The aim is to find, among 12 films with (001) faces, one with an ionisation energy of 4.483 eV ± 0.200 eV. Candidates are calculated one by one with PBEsol in Quantum ESPRESSO 7.5. The band gap of each candidate is known from earlier calculations:

\begin{tabular}{lrrr}
\hline
candidate & crystal structure & film & band gap (eV) \\
\hline
MgZnO2(001) & – & 11 Å, Zn at the surface & 1.43 \\
ScNbO4(001) & P2/c & 10.1 Å & 3.08 \\
SiGe7(001) & C2/m & 8.0 Å, H-capped & 1.05 \\
Cd2P3I(001) & C2/c & 7.4 Å & 0.26 \\
YN(001) & – & 7 Å, Y at the surface & 0.23 \\
K2MnF4(001) & I4/mmm & 19.7 Å & 0.98 \\
AgReO4(001) & I4\_1/a & 11.3 Å & 1.97 \\
SnO2(001) & rutile & 9.6 Å & 0.61 \\
Sn(001) & diamond & 11.4 Å, H-capped & 0.49 \\
MgSiO3(001) & C2/m & 11.0 Å & 2.73 \\
HfO2(001) & I4\_1/amd & 13.1 Å & 3.62 \\
RbTcO4(001) & I4\_1/a & 6.5 Å & 3.65 \\
\hline
\end{tabular}

Earlier results for films with (001) faces show that those with a larger band gap mostly have a higher ionisation energy. This guides the choice.

A first calculation on AgReO4(001) gives 7.091 eV. To bring the value down, a crystal with a smaller band gap is chosen. This is YN(001) (0.23 eV), which gives 3.224 eV. A linear estimate from the last two results gives a band gap of about 0.80 eV. The closest remaining candidate is K2MnF4(001) (0.98 eV), which gives 2.044 eV. For K2MnF4(001), the value moved the wrong way. The band gap is therefore not the only factor. The search goes on. To bring the value up, a crystal with a larger band gap is chosen. This is MgZnO2(001) (1.43 eV), which gives 4.550 eV. That is within the tolerance, so this crystal is the one sought. The search took four runs.